At which pressure does the lattice parameter a of Zr2SN2 (P-3m1) come to 3.55 Å, within 0.01 Å? Calculations with PBEsol, run in Quantum ESPRESSO 7.5, are used to find out. Calculations are available only at 0, 2, 4 and 8 GPa.

At 0 GPa, the first calculation gives 3.59 Å. At this stage the result is too high. It is known that pressure usually shortens the lattice parameters, so the search moved to 2 GPa, which gave 3.58 Å.

The last two runs, joined by a straight line, reach the target at approximately 8.0 GPa. The next run is therefore at 8 GPa, which gives 3.55 Å. The result is within the tolerance, and no further runs are needed.